## A crystal with a chosen density among crystals that contain zinc

Among 12 crystals that contain zinc, we search for a density of 6.13 g/cm³, with a tolerance of 0.20 g/cm³. The density is calculated for one candidate after another, with revTPSS in VASP 6.6.1.

The table below gives the known mean atomic mass of every candidate.

| candidate | structure | mean atomic mass (u) |
|---|---|---|
| MgZnO2 | Cmmm | 30.42 |
| ZnNi | CsCl type | 62.04 |
| Zn2Hg2SnS5 | Imm2 | 81.09 |
| Zn4Te3Se | P-43m | 90.41 |
| Zn3TeSeS | Imm2 | 72.46 |
| Mg2ZnPd | P4/mmm | 55.10 |
| ZnPbTeSe | P3m1 | 119.79 |
| ZnCdSnO3 | Pmm2 | 57.42 |
| ZnO | zinc blende | 40.69 |
| ZnPt | NiAs type | 130.23 |
| ZnCu | CsCl type | 64.46 |
| Mg2ZnO3 | P-3m1 | 27.00 |

The choice was guided by earlier results for crystals that contain zinc. In that group, those with a higher mean atomic mass mostly have a higher density.

For Zn2Hg2SnS5, the first candidate, we get 5.73 g/cm³.

This is too low. So we pick a crystal with a higher mean atomic mass: Zn4Te3Se, with 90.41 u. It gives 5.61 g/cm³.

The result for Zn4Te3Se moved away from the target. This goes against the rule of thumb. So mean atomic mass is not all that counts. We continue the search. Since the result is too low, we look for a higher mean atomic mass. ZnPbTeSe has 119.79 u. Its result is 6.22 g/cm³.

This is within the tolerance. So this crystal is the one, found after three runs.